I want the in-plane stress of NiPtRu2 (P4mm) to come to 3.680 GPa, within 1.000 GPa, and I search for the biaxial strain in the (001) plane that achieves this with PBE calculations in VASP. For this exercise, runs are possible at -2.4, -1.2, +1.2 and +2.4 % only.

At −2.4 %, the first result is −11.413 GPa. The current result is too low. I use the fact that more stretching needs more tensile stress to choose the side, and run −1.2 %. The result is −5.238 GPa. I fit a straight line to the last two runs and read off about +0.5 %. The run at +1.2 %, the nearest available setting, gives 4.277 GPa. Close enough: the search finishes here, after three runs in total.